The biaxial strain in the (0001) plane is sought at which AlN (wurtzite) has a volume per atom of 10.39 Å³ (tolerance 0.01 Å³). Runs are done with MEAM in LAMMPS 22 Jul 2025. The available settings are limited to -0.5, 0, +0.5 and +1 %, and no runs are possible in between.

Starting at 0 %, the result is 10.44 Å³.
The result so far is too high, and stretching a crystal usually gives it more volume. On that basis the search continues with -0.5 %, which returns 10.39 Å³.
-0.5 % gives 10.39 Å³, which is within tolerance. The search is complete after two runs.